# A screen of crystals that contain lead by elastic constant C12

Out of 11 crystals that contain lead, which one has an elastic constant C12 of 34.6 GPa (within 4.0 GPa)? To find out, we calculated the elastic constant C12 for the candidates one after the other, using MACE-MPA-0 in MACE 0.3.16. For each candidate, the volume per atom is known from previous calculations:

| candidate | structure | volume per atom (Å³) |
|---|---|---|
| SrNb2PbO6 | P4/mmm | 13.7 |
| MnCo2Pb | Heusler | 14.5 |
| Ba2RuPbO6 | P4/mmm | 15.2 |
| HgPbS2 | R-3m | 23.9 |
| Sr2SnPbO6 | Fm-3m | 14.8 |
| Zn3PbS4 | P3m1 | 23.2 |
| Hf2SnPb3O9 | P3m1 | 14.5 |
| CdPb6Se7 | R-3m | 29.1 |
| SiGePb | P3m1 | 28.0 |
| Ta4SnPbC4 | P3m1 | 16.7 |
| Pb5Te4Se | R-3m | 34.3 |

Previous results for crystals that contain lead suggest that the volume per atom and the elastic constant C12 tend to move in opposite directions: a larger volume per atom mostly means a lower elastic constant C12. We let this guide our choice.

The first candidate is Zn3PbS4, and its elastic constant C12 comes out as 39.6 GPa.

This is higher than we want, so we went to HgPbS2, whose volume per atom of 23.9 Å³ is larger. We get 74.7 GPa.

For HgPbS2, the result moved away from the target, against the rule of thumb, so the volume per atom is not all that counts. We carried on with the search. To lower the result, the next crystal has a larger volume per atom: CdPb6Se7, at 29.1 Å³. Its calculation gives 35.3 GPa.

So this is the crystal we were looking for.